The question for this part of the work was at what pressure the band gap of AlP (zinc blende) comes to 1.406 eV, within 0.006 eV. We answered it with PBEsol calculations in FLEUR. Only the settings 0, 1.5, 3 and 4.5 GPa were available for runs, and no values between them have been computed.

At 0 GPa, the first calculation returned 1.452 eV. After the first run, made at an extreme of the range, came out too high, the direction of the search was fixed, and the following run at 1.5 GPa produced 1.419 eV. Since the previous step moved the right way without reaching the target, the next run was placed further on, at 3 GPa, giving 1.387 eV. The search ended without a setting that meets the tolerance. The target of 1.406 eV lies between the results for the neighbouring settings 1.5 GPa and 3 GPa, but neither comes close enough, and the nearer of the two is 1.5 GPa with 1.419 eV. A straight line between the two results reaches the target at about 2.1 GPa.